### Searching crystals of four elements for a target maximum zone-centre phonon frequency without LO shift

Among 11 crystals of four elements, we look for a maximum zone-centre phonon frequency without LO shift of 739.5 cm⁻¹, give or take 20.0 cm⁻¹. The candidates are calculated one after another using r2SCAN in VASP. The table below lists the bulk modulus for every candidate, taken from earlier calculations.

```
candidate          bulk modulus (GPa)
Hg4TeSe2S (P3m1)                48.10
Al2GaSbAs2 (P3m1)               65.05
Al3SbAsP (Imm2)                 72.31
Ba2MnWO6 (Fm-3m)               137.11
SrAlGeH (P3m1)                  53.78
InBSbN (P3m1)                   97.01
MgCd2Te2Se (P3m1)               42.75
AlGaPN (Pmm2)                  127.56
GaB2SbAs2 (P3m1)                97.18
TaPbAsO6 (P312)                118.65
MgHg3Se2S2 (R3m)                53.63
```

For crystals of four elements, earlier results suggest a simple guide: a higher bulk modulus usually comes with a higher maximum zone-centre phonon frequency without LO shift.

1. We start with Hg4TeSe2S, whose maximum zone-centre phonon frequency without LO shift comes out as 240.9 cm⁻¹.
2. We need to go up, so we try a higher bulk modulus: GaB2SbAs2 at 97.18 GPa, which gives 635.0 cm⁻¹.
3. From a straight line through the last two points, the target should sit at a bulk modulus of about 110.19 GPa. TaPbAsO6, at 118.65 GPa, is the closest one left and gives 764.0 cm⁻¹.

After three runs, the search ends without a match. Judging by the results so far and the rule that guided the search, the crystal we want should have a bulk modulus between 97.18 GPa and 118.65 GPa, but none of the untried candidates falls in that range. The closest result came from TaPbAsO6, at 764.0 cm⁻¹.